### On the biaxial strain in the (10-10) plane required for a given volume per atom of TiCoGe (P-62m)

Calculations with PBEsol, performed in Quantum ESPRESSO 7.5, are used to determine the biaxial strain in the (10-10) plane at which TiCoGe (P-62m) attains a volume per atom of 13.169 Å³, to within 0.010 Å³. The set of settings at which calculations were possible is limited to -1, -0.5, 0, +0.5 and +1 %.

The starting point is 0 %, for which the calculation returns 13.248 Å³. The search has so far produced a value that is too high. As stretching a crystal usually gives it more volume, the next run is made at -1 %, which returns 13.106 Å³.

On a linear estimate from the last two points, the target should be reached at roughly -0.56 %. At -0.5 %, the nearest setting available, the calculation gives 13.175 Å³. The result at -0.5 %, 13.175 Å³, satisfies the target, so -0.5 % is taken as the answer.

All of the calculations mentioned in the preceding paragraphs are summarised below in chronological order.

| strain (%) | volume per atom (Å³) |
|---|---|
| 0 | 13.248 |
| -1 | 13.106 |
| -0.5 | 13.175 |